Number of layers as a control on the mean nearest-neighbour distance of As2Te3 (C2/m)

Using PBE+D3(BJ) in the unnamed plane-wave code, we look for the number of layers that brings the mean nearest-neighbour distance of As2Te3 (C2/m) to 2.740 Å, within 0.001 Å. Runs are available at 1, 2, 3 and 4 layers and at no other setting, so the answer must be one of these.

We start with 1 layer and obtain 2.732 Å. Our first choice is the setting at one end of the range, and the result is too low. Only one side is left to search. We continue with 2 layers, which gives 2.740 Å. We are now within the tolerance, so no further run is needed. The search takes two runs in total.